Among 14 crystals that contain zirconium, we look for a minimum direct gap of 0.6 eV, allowing a tolerance of 0.1 eV. The minimum direct gap is computed with r2SCAN in GPAW 26.7.0, one candidate at a time. Values of the volume per atom are already available for all candidates from earlier calculations and are summarized in the following table.

| candidate | structure | volume per atom (Å³) |
|---|---|---|
| ZrAl2PbO6 | R32 | 10.5 |
| PbZrO3 | Amm2 | 14.6 |
| Zr2Sn2SeS7 | Cm | 24.2 |
| ZrS2 | I4_1/amd | 24.0 |
| BaZrO3 | cubic perovskite | 14.9 |
| SrCaZr2O6 | P4/mmm | 14.0 |
| ZrZnCu2Se3S | P1 | 22.2 |
| MgZrO3 | cubic perovskite | 13.5 |
| ZrCoP | half-Heusler | 15.2 |
| Zr2HfPb3Se9 | P3m1 | 29.9 |
| KLaZr2O6 | I-42m | 13.8 |
| ZrPtGe | half-Heusler | 19.5 |
| Zr2HfTiS8 | C2/m | 22.6 |
| Sr2ZrO4 | I4/mmm | 15.4 |

Among crystals that contain zirconium, a larger volume per atom has mostly gone together with a smaller minimum direct gap in earlier results, and the choice of candidates is guided by this.

1. The search begins with MgZrO3. Its minimum direct gap is 1.8 eV.
2. With the result above the target, we continue with Sr2ZrO4, whose volume per atom is larger at 15.4 Å³. It gives 3.9 eV.
3. The result for Sr2ZrO4 moved away from the target, against the rule of thumb, so the volume per atom is not all that counts. The search continues. Since the result is too high, the next candidate should have a larger volume per atom. We choose Zr2Sn2SeS7, with 24.2 Å³, and obtain 0.6 eV.

This crystal matches the target of 0.6 eV within the tolerance and is the one that was looked for.